Search over strain along [100] under uniaxial stress for a chosen volume per atom of ScTaO4 (P-1)

Search over strain along [100] under uniaxial stress for ScTaO4 (P-1): the volume per atom should come to 11.26 Å³ within 0.01 Å³. Calculations: SevenNet-l3i5, SevenNet. Runs are limited to 0, +0.5, +1 and +1.5 %.

Starting at 0 %, the result is 11.23 Å³. Current value: too low. It is known that stretching a crystal usually gives it more volume. This points to +1 % as the next setting, and it gives 11.29 Å³. On a straight line through the last two runs, the target falls at about +0.50 %. The run at +0.5 %, closest to that, gives 11.26 Å³. This is within the tolerance, so the search ends.